Setting the mean nearest-neighbour distance of CeTe3 (single layer) through the choice of biaxial strain in its plane

The task is to find the biaxial strain in its plane that puts the mean nearest-neighbour distance of CeTe3 (single layer) at 3.07 Å, with a tolerance of 0.01 Å. We calculate with LDA, using VASP. The available settings are -2, -1, 0, +1 and +2 %. There are no runs at any other setting.

Starting point: 0 %, which gives 3.12 Å.

We know that stretching a crystal usually moves its atoms apart. With the current value too high, that points to -1 %, and the run there gives 3.10 Å.

On a straight line through the last two results, the target sits at about -2.5 %. At -2 %, the nearest setting, we get 3.07 Å.

That is within the tolerance, so the search stops here.